# A target band gap among crystals that contain magnesium

Which of 12 crystals that contain magnesium has a band gap of 1.04 eV, to within 0.10 eV? The band gap is calculated with PBE in Quantum ESPRESSO, one candidate at a time. The formation energy of every candidate is already known from earlier calculations. The values are these.

<table>
<tr><th>candidate</th><th>formation energy (eV/atom)</th></tr>
<tr><td>MgFeO3 (R-3)</td><td>-1.8036</td></tr>
<tr><td>BaMgMnO3 (Imm2)</td><td>-2.1935</td></tr>
<tr><td>CaMgAsI (Pmm2)</td><td>-0.9222</td></tr>
<tr><td>Mg2SiO4 (I4/mmm)</td><td>-2.4214</td></tr>
<tr><td>MgHf2CdO6 (R3)</td><td>-2.8323</td></tr>
<tr><td>MgNb2O6 (Cmmm)</td><td>-2.6793</td></tr>
<tr><td>MgMoPb2O6 (I4/m)</td><td>-1.8046</td></tr>
<tr><td>Y2MgTiS6 (P-6m2)</td><td>-1.5631</td></tr>
<tr><td>Mg2TiSiO6 (Cm)</td><td>-2.7101</td></tr>
<tr><td>MgO2 (I4_1/amd)</td><td>-0.7998</td></tr>
<tr><td>SrMgCl4 (P4/mmm)</td><td>-2.0249</td></tr>
<tr><td>Mg2BeHg2Te5 (R3m)</td><td>-0.4140</td></tr>
</table>

Earlier results for crystals that contain magnesium show that those with a higher formation energy mostly have a smaller band gap. This guides the choice here, though the rule is drawn from crystals that contain magnesium only. The first candidate is Mg2SiO4, with a band gap of 3.60 eV. Too high. The next candidate should have a higher formation energy, so CaMgAsI (-0.9222 eV/atom) is tried. It gives 1.06 eV. This is the crystal that was looked for, so the search ends here.